Strain normal to the plane of WMo (Cmmm) as a function of biaxial strain in the (100) plane

The search described here concerns the biaxial strain in the (100) plane at which the strain normal to the plane of WMo (Cmmm) attains -1.353 %, allowing a deviation of 0.100 %. It relies on calculations with PBEsol, run in VASP. The set of permitted settings comprises -2, -1, +1 and +2 % and nothing beyond these.

At +1 %, the first run produces a value of -0.667 %.

The result so far is too high. The relation that a crystal that is stretched in a plane usually gets thinner across it determines the side on which the search continues, and the calculation at +2 % yields -1.298 %.

This agrees with the target within the tolerance, so no further calculation is required.